Among 9 crystals of space group P6_3mc that contain carbon, the search looks for an elastic constant C11 of 200.9 GPa, allowing 4.0 GPa. Each candidate is calculated separately with MACE-MPA-0+D3(BJ) in MACE. Previous calculations provide the following formation energy for the candidates.

```
candidate,formation energy (eV/atom)
HfSiC2,0.0605
NbAlC2,0.2002
NbTlC2,0.8763
YAlCO,-1.7701
TiSiC2,-0.0706
YScCO,-1.8916
YGaCO,-1.4443
YInCO,-1.2102
NbInC2,0.5913
```

The choice of the next candidate follows a trend from earlier results for crystals of space group P6_3mc that contain carbon: where the formation energy is higher, the elastic constant C11 is mostly lower.

First, YAlCO is calculated. Result: 296.2 GPa. This is too high, so the next candidate has a higher formation energy: NbAlC2, with 0.2002 eV/atom. It gives 199.8 GPa. With this result inside the tolerance, the crystal is identified and the search is complete after two runs.